Tuning the volume per atom of Ba3Ti2SnO9 (Cmmm) by biaxial strain in the (001) plane

Using MACE 0.3.16 with MACE-MPA-0, the search determines the biaxial strain in the (001) plane at which the volume per atom of Ba3Ti2SnO9 (Cmmm) equals 13.41 Å³, within a tolerance of 0.02 Å³. No runs can be made between the listed settings, which are -3, -2, -1 and 0 %.

The first run, at -3 %, gives 13.08 Å³.

It is known that stretching a crystal usually gives it more volume. With the value so far too low, the workflow continues on the side this indicates and calculates -1 %, which yields 13.41 Å³. Since the result falls inside the tolerance, the search is complete after two runs.